The task is to determine the share of Ru replaced by Ir that brings the lattice parameter c of Ru (hcp) to 4.38 Å within 0.01 Å. All runs use HSEsol+SOC in the unnamed code. Runs are available only at the following settings: 0, 25, 50, 75 and 100 %.

Starting at 75 %, the calculation gives 4.32 Å. The value is too low, and the direction of change is not yet known. A second run at 25 % gives 4.23 Å. The step increased the deviation. Going the other way, to 100 %, gives 4.38 Å. This is within tolerance of the target, and the search ends.

The runs are summarized below in the sequence in which they were carried out.

```
share replaced (%)  c (Å)
75                   4.32
25                   4.23
100                  4.38
```